We search 9 crystals of space group I-42d for a longitudinal speed of sound of 4.311 km/s, within 0.050 km/s. Each candidate needs its own calculation. These use WC in SIESTA. The table below lists the candidates with their known mean atomic mass.

```
candidate  mean atomic mass (u)
ZnGeAs2                   71.96
MgSnAs2                   73.21
MgGeAs2                   61.69
AlAgTe2                   97.51
AgInTe2                  119.47
CdSnSb2                  118.66
GaCuSe2                   72.80
GaCuTe2                   97.12
ZnSnSb2                  106.90
```

We know something about crystals of space group I-42d from earlier results. When their mean atomic mass rises, their longitudinal speed of sound mostly falls. So a candidate with a higher mean atomic mass likely has a lower longitudinal speed of sound.

We start with ZnSnSb2. The result is 3.753 km/s. The last result is too low. We therefore try MgSnAs2, whose mean atomic mass of 73.21 u is lower. This gives 4.258 km/s. A straight line through the last two results puts the target at a mean atomic mass of about 69.67 u. Of the remaining candidates, ZnGeAs2 comes nearest, with 71.96 u. It gives 4.906 km/s. Too high. We move to a higher mean atomic mass and choose GaCuSe2 (72.80 u). The result is 4.277 km/s. The value agrees with 4.311 km/s within the tolerance. So this crystal is the one we wanted.